### Matching a wanted minimum direct gap among crystals of space group Cm that contain phosphorus

Among 10 crystals of space group Cm that contain phosphorus, I looked for a minimum direct gap of 1.1 eV to within 0.1 eV, calculating one candidate at a time with mBJ in VASP 6.6.1. The geometries were relaxed beforehand, using PBEsol.

For every candidate, the mean atomic mass is already known:

| candidate | mean atomic mass (u) |
|---|---|
| AlGaIn2P4 | 56.28 |
| GaAlP2 | 39.66 |
| Al6SbAsP4 | 40.21 |
| AlGa3In2P6 | 54.30 |
| NaLiP2Se4 | 50.97 |
| Ga6SbAsP4 | 61.58 |
| Al5GaSb4P2 | 62.80 |
| GaPN2O | 28.94 |
| AlInP2 | 50.94 |
| AlIn2P3 | 58.26 |

Earlier results for crystals of space group Cm that contain phosphorus show that those with a higher mean atomic mass mostly have a smaller minimum direct gap, and I used this to guide my choice.

First up is GaPN2O, with a minimum direct gap of 4.9 eV. The result is above the target, so I picked Al5GaSb4P2, whose mean atomic mass is higher at 62.80 u. It gives 1.1 eV. That value is what I was looking for, so the search ends with this crystal.